This search targets a density of 4.822 g/cm³ (within 0.006 g/cm³) for KPd2O3 (R-3m) by varying the biaxial strain in the (0001) plane. All runs use PET-OMat-S in UPET. Only the settings -1, -0.5, 0, +0.5 and +1 % could be computed, so the answer has to be chosen from among them.

The initial run at 0 % gives a value of 4.789 g/cm³. At this point my result was too low. It is known that stretching a crystal usually lowers its density, so the next setting I chose was −1 %, and it yielded 4.854 g/cm³. A linear estimate from the last two points gives about −0.51 %. I therefore run at −0.5 %, the nearest available setting, and get 4.821 g/cm³. This is close enough to 4.822 g/cm³ to meet the tolerance, and I stopped there.